For AlGaSbP (R3m), find the biaxial strain in the (0001) plane at which the band gap comes to 0.21 eV within 0.01 eV. Each run is a calculation with PBE in GPAW. The setting must be one of -1, 0, +1 and +2 %, as no other runs are possible.

Starting at -1 %, the result is 0.33 eV. At the outermost setting the value was already too high. The remaining settings therefore all lie on one side, and 0 % comes next, giving 0.30 eV. The last step went the right way but not far enough, so the next run is at +1 %, further on. It gives 0.25 eV. Drawing a straight line through the last two results puts the target at about +1.8 %, so +2 % is run next and gives 0.21 eV. The search therefore ends here, after four runs, with a result close enough to 0.21 eV.

Below is a summary of all runs, kept in the order in which they were performed.

| strain (%) | band gap (eV) |
|---|---|
| -1 | 0.33 |
| 0 | 0.30 |
| 1 | 0.25 |
| 2 | 0.21 |